At which biaxial strain in the (0001) plane does the minimum direct gap of ZnSiN2 (R3m) reach 2.099 eV, within 0.010 eV? We answer this with HSE06@PBE calculations in GPAW. We relax the crystal structures with PBE+D3(BJ) before these calculations. We can run the calculations only at -1.5, -0.75, 0, +0.75 and +1.5 %.

We begin with -1.5 %, which gives 2.273 eV.
We begin at the edge of the range and get a value that is too high. This leaves one direction open, so we continue with 0 % and obtain 2.166 eV.
A straight line through the last two points meets the target at roughly +0.94 %. At +0.75 %, the nearest setting, we get 2.102 eV.
That is within the tolerance, so no further runs are needed.